**Finding the strain along [100] under uniaxial stress at which TiTaWMo (Pmmn) reaches a target volume per atom**

For TiTaWMo (Pmmn), we look for the strain along [100] under uniaxial stress that gives a volume per atom of 16.57 Å³ within 0.02 Å³. Each run is a calculation with MACE-MPA-0 in MACE. Calculations can be carried out only at the following settings: -3, -1.5, 0, +1.5 and +3 %.

At 0 %, the calculation yields 16.48 Å³. It is known that stretching a crystal usually gives it more volume. With the present value too low, the search therefore continues with +1.5 %, and the result is 16.58 Å³. The result falls within the tolerance, and the search stops after two runs. By interpolation, the setting giving exactly 16.57 Å³ is about +1.35 %.